For MgCdTe2 (P-4m2), the uniaxial stress depends on strain along [001] under uniaxial stress. The aim is a value of 0.3 GPa, within 0.1 GPa. The calculations are done with SevenNet-l3i5 in SevenNet. The settings at which a calculation may be performed are restricted to -2.4, -1.2, +1.2 and +2.4 %.

A first calculation at -2.4 % gives -0.4 GPa. So far the result was too low. It is known that more stretching needs more tensile stress. That pointed to +1.2 % as the next setting. The run gave 0.2 GPa. This result is within the tolerance. In total the search used two runs.